We want to find the biaxial strain in the (001) plane at which MoS3 (Pnma) has a volume per atom of 24.229 Å³, to within 0.070 Å³. The calculations are done with r2SCAN+rVV10 in VASP. No settings other than -1.2, 0, +1.2 and +2.4 % can be used for a run.

The first run, at 0 %, gives 24.385 Å³. Known from physics: stretching a crystal usually gives it more volume. With the current value too high, the search moves to -1.2 % and obtains 24.054 Å³. The search ends without a match. The settings -1.2 % and 0 % are neighbours, and the target of 24.229 Å³ lies between their results, but neither result is within the tolerance. The closer of the two is 0 %, with 24.385 Å³. A straight line between the two results reaches the target at about -0.6 %.